Target: a minimum direct gap of 1.653 eV for W2Mo2Se7S (P3m1), within 0.010 eV. The setting varied is biaxial strain in the (0001) plane, and the minimum direct gap is calculated with GLLB-SC using GPAW. Prior to the calculations, each structure was relaxed with PBE+D3(BJ). Runs are available only at -1.5, -1, -0.5 and 0 %.

The first run, at 0 %, gives 1.523 eV.

Run one was made at the end of the range and returned too low a value. That leaves settings on one side only. -1 % comes next and gives 1.652 eV. Since this is within tolerance, the search ends after two runs.